## Screening crystals of space group P6_3/mmc for a target elastic constant C11

Among 14 crystals of space group P6_3/mmc, the aim is to find one whose elastic constant C11 is 239.61 GPa, within 8.00 GPa. Each candidate is calculated in turn with MACE-MPA-0 using MACE.

The following values of mean nearest-neighbour distance come from earlier calculations on the candidates.

```
candidate  mean nearest-neighbour distance (Å)
Zn2In2O5                                  2.05
CoCuSn                                    2.56
Na2AgSn                                   3.05
SrVS3                                     2.55
LaZnPt2                                   2.78
NaTaO2                                    2.21
KPbAs                                     3.17
PbBiO2                                    2.34
GaAu2                                     2.74
Ga2W                                      2.54
ScZn4AlO7                                 1.98
Nb2SiAs                                   2.55
Ti2Zn                                     2.66
AlInCd2O5                                 2.07
```

The choice is guided by a trend seen in earlier results for crystals of space group P6_3/mmc: those with a larger mean nearest-neighbour distance mostly show a lower elastic constant C11.

For the first candidate, CoCuSn, the result is 185.03 GPa. The result is below the target. The next candidate, PbBiO2, has a smaller mean nearest-neighbour distance of 2.34 Å and gives 84.58 GPa. This step, to PbBiO2, went against the rule of thumb and away from the target. The mean nearest-neighbour distance is therefore not everything, and the search continues. To bring the value up, a crystal with a smaller mean nearest-neighbour distance is chosen: Zn2In2O5, at 2.05 Å. It gives 208.85 GPa. A straight line through the last two results puts the target at a mean nearest-neighbour distance of about 1.98 Å. Among the crystals left, ScZn4AlO7 comes nearest, at 1.98 Å, and gives 237.64 GPa. Since the value is within the tolerance, this crystal is the answer, and no further crystals need to be checked.